At what thickness of a film with (11-20) faces does the band gap of BN (wurtzite) reach 4.037 eV, within 0.002 eV? We answer this with calculations using PBE in Quantum ESPRESSO 7.5. Only the following settings are available for runs: 5.1, 7.7, 10.2 and 12.8 Å.

At 10.2 Å, the starting point, the result is 4.032 eV. The value is below the target. With only one run we do not yet know the direction, so we try 7.7 Å and obtain 3.979 eV. Wrong direction. A run at 12.8 Å, on the other side, yields 4.038 eV. This result is close enough to the target of 4.037 eV, and we stop here after three runs.